## Finding the strain along [0001] under uniaxial stress at which ScAlGaInO6 (R3) reaches a target uniaxial stress

Here the task is to tune the strain along [0001] under uniaxial stress until the uniaxial stress of ScAlGaInO6 (R3) is -5.941 GPa, within 0.700 GPa. The runs are done with MACE-MPA-0 in MACE. Keep in mind that runs exist for -3, -1.5, +1.5 and +3 % only.

The first run, at +3 %, gives 6.733 GPa. We move to +1.5 %, since the value so far is too high and more stretching needs more tensile stress. This run gives 3.306 GPa. A straight line through the last two runs reaches the target at about -2.5 %. The nearest available setting is -3 %, which gives -6.276 GPa. This is within the tolerance, so the search ends here.

For reference, the following table collects every run from this section in the order they were done.

| strain (%) | uniaxial stress (GPa) |
|---|---|
| 3 | 6.733 |
| 1.5 | 3.306 |
| -3 | -6.276 |